The goal is to find, among 11 crystals of space group I4/mmm, one with a Debye temperature of 450 K to within 10 K. We compute the Debye temperature candidate by candidate, using PBEsol in Quantum ESPRESSO.

The table gives the mean atomic mass for all the candidates, known beforehand.

```
candidate	mean atomic mass (u)
Cs2SnBr4Cl2	86.12
Sr4Sb2O	87.14
YRu2Ge2	87.26
VAl3	32.97
LaRh2Si2	80.18
W2Mo	154.54
K2SrSb2O7	43.44
Sr2HgN2	80.77
K2MgH4	15.22
SrRu2P2	70.34
Cs2AgBiI4Br2	125.01
```

Here is what guides the choice: among crystals of space group I4/mmm, a higher mean atomic mass mostly goes with a lower Debye temperature, going by earlier results.

1. The search opens with Sr4Sb2O, with a Debye temperature of 265 K.
2. The result lies below the target. The next candidate therefore has a lower mean atomic mass, namely K2SrSb2O7 at 43.44 u, and gives 445 K.

Here we have it: this crystal is the one we wanted.